# Selection of a candidate from crystals that contain aluminium on the basis of formation energy

We sought, among 14 crystals that contain aluminium, a crystal with a formation energy of -3.14 eV/atom, within 0.10 eV/atom. The formation energy was calculated for one candidate at a time with PBEsol in VASP 6.6.1.

The table below gives the volume per atom of each candidate, taken from earlier calculations.

```
candidate    structure  volume per atom (Å³)
AlIn3As2P2          Pm                  25.3
Al3Cu             R-3m                  14.8
AlGaSbAs            Pm                  25.9
Ba3NbAlO7         I4mm                  14.4
Al2TeSe           Ima2                  24.2
Al4O5             Cmcm                  10.3
Sc3Al4Ni         Im-3m                  17.3
Al3AsPN           Imm2                  17.0
Sc2AlInN4          R3m                  10.8
Al3GaCd2S8          C2                  22.1
AlGa2In3As6      P-4m2                  25.4
Al2O3             Ia-3                   8.8
Hf8Al3Ge          P422                  19.5
AlIn2BN4           I-4                  11.1
```

For crystals that contain aluminium, earlier calculations indicate that the formation energy is mostly higher where the volume per atom is larger. This relation informed the order in which candidates were examined.

Starting with Hf8Al3Ge, the calculated formation energy is -0.38 eV/atom. The value lies above the target. The next candidate, Al2O3, has a smaller volume per atom of 8.8 Å³ and yields -3.11 eV/atom. This crystal is therefore the one sought, and the search ends here.